Calculations with PBEsol+D3(BJ) (SIESTA 5.4.2) were run on one candidate after the other to find which of 9 films that contain phosphorus has an ionisation energy of 5.00 eV, with a tolerance of 0.03 eV. The geometries used here come from an earlier relaxation with PBEsol. Each candidate's band gap has been obtained in earlier calculations. The values are summarised in the following table.

| candidate | crystal structure | film | band gap (eV) |
|---|---|---|---|
| Ga3As2P(100) | Pmn2_1 | 7.9 Å | 1.1 |
| Ga4InSb4P(010) | Cm | 8.6 Å | 0.8 |
| AlP(11-20) | wurtzite | 9.7 Å | 1.8 |
| Ga2InSb2P(100) | I-4m2 | 4.3 Å | 0.4 |
| GaInP2(100) | Pmn2_1 | 8.0 Å | 1.3 |
| In5Sb3AsP(11-20) | R3m | 8.9 Å | 0.9 |
| Ga2AsP(11-20) | R3m | 3.9 Å | 1.7 |
| GaIn2P3(100) | I-4m2 | 10.1 Å | 0.9 |
| In5As2P3(11-20) | R3m | 4.2 Å | 1.7 |

Among films that contain phosphorus, a larger band gap has mostly gone with a higher ionisation energy in earlier results, and the choice of candidates follows this trend.

To begin, Ga2AsP(11-20) is taken, giving an ionisation energy of 5.30 eV.

As the value is above the target, GaInP2(100) is chosen next for its smaller band gap of 1.3 eV, and it gives 5.26 eV.

The value lies above the target. The search therefore moves to In5Sb3AsP(11-20), whose band gap of 0.9 eV is smaller, and obtains 4.69 eV.

From a straight line through the two most recent results, the target corresponds to a band gap of roughly 1.1 eV. The nearest remaining candidate, Ga3As2P(100) (1.1 eV), gives 5.02 eV.

Because this result lies within the tolerance, this crystal is the one sought, identified after four runs.